The aim here is to find the biaxial strain in the (100) plane at which HfPtSe4 (P2/m) attains a mean nearest-neighbour distance of 2.5669 Å, to within 0.0007 Å. The answer comes from calculations with PET-OMat-S+D3(BJ), run in UPET 0.3.1. Within this study, a crystal can be computed at -2, -1, 0, +1 and +2 % only.

A first calculation at 0 % yields 2.5728 Å.

It is well established that stretching a crystal usually moves its atoms apart. As the current result was too high, the setting −2 % was the sensible next choice, and it returned 2.5673 Å.

The result falls within the tolerance, which concludes the search.